Which of 12 crystals that contain aluminium has a band gap of 3.27 eV, within 0.10 eV? The band gap is calculated with r2SCAN in the unnamed code, one candidate at a time.

Table: mean nearest-neighbour distance of each candidate, from earlier calculations.

| candidate | mean nearest-neighbour distance (Å) |
|---|---|
| AlIn4P5 (R3m) | 2.49 |
| Y6AlGaN8 (C2/m) | 2.33 |
| Al3Ga3AsP5 (Cm) | 2.37 |
| LaLuAl2O6 (P-3m1) | 1.94 |
| Y2AlRe2Sb (Amm2) | 2.73 |
| TiAl3 (Cu3Au type) | 2.80 |
| Ga3AlN4 (R-3m) | 2.08 |
| Ba3AlO5 (I4/mcm) | 2.19 |
| Al3BiO6 (R3) | 1.92 |
| AlGa4Sb5 (I-4m2) | 2.66 |
| LuAl2InO6 (P4/mmm) | 1.98 |
| AlBSb2 (P3m1) | 2.41 |

In earlier results for crystals that contain aluminium, mean nearest-neighbour distances and band gaps mostly move in opposite directions: a larger mean nearest-neighbour distance, a smaller band gap. The selection follows this trend.

Starting with Y2AlRe2Sb, the band gap comes out at 0.00 eV.

The result is below the target. We move to a smaller mean nearest-neighbour distance and take LuAl2InO6 (1.98 Å), which gives 0.21 eV.

Since that is too low, Al3BiO6, with a smaller mean nearest-neighbour distance of 1.92 Å, is next. Result: 3.20 eV.

That is the crystal sought. Search complete after three runs.